Task: find the biaxial strain in the (11-20) plane that gives ZnS (P6_3mc) a mean nearest-neighbour distance of 2.3238 Å, within 0.0006 Å. The answer comes from PBEsol calculations done in Quantum ESPRESSO 7.5. A run can be set up at -0.5, 0, +0.5 and +1 %, but not at any other setting.

The first setting is 0 %, and it gives 2.3167 Å.

The current result is too low, and stretching a crystal usually moves its atoms apart. The search therefore continues with +1 %, which gives 2.3235 Å.

That lies within the tolerance around the target of 2.3238 Å. The search stops here.